Screening crystals that contain germanium for a wanted minimum direct gap

Here the search is over 15 crystals that contain germanium for a minimum direct gap of 2.42 eV, allowing 0.20 eV. The calculations are done one at a time with PBE in SIESTA 5.4.2. Earlier calculations give the formation energy for every candidate, listed below.

```
candidate  structure  formation energy (eV/atom)
Si5Ge3           R3m                      0.0236
Hf2GeO6         C222                     −2.6975
K2GeBr6        Fm-3m                     −1.4082
ZrSi3Ge4        P3m1                      0.1519
SiGeO4      P2_12_12                     −2.0250
Y2Ge2O7        Fd-3m                     −2.6697
Si3GeO8         Fmm2                     −2.3019
Na2GeO3       Cmc2_1                     −1.7581
Si3Ge3N8        Imm2                     −0.5263
Si4GeSnN8        R3m                     −0.5842
SiGeSn2O8       Pmmm                     −1.6086
HfSiGeO6          P2                     −2.4087
Si5GeN8         R-3m                     −0.8842
MgGeO3          C2/c                     −2.0395
SiGe5N8           Pm                     −0.2192
```

For crystals that contain germanium, earlier results show that those with a higher formation energy mostly have a smaller minimum direct gap. That helps decide which candidate to try next.

1. The first candidate, HfSiGeO6, gives 4.30 eV.
2. The value is above the target. A crystal with a higher formation energy is needed, so I took Si5GeN8 (formation energy of −0.8842 eV/atom), and it gives 2.32 eV.

This crystal matches the target within tolerance, which ends the search.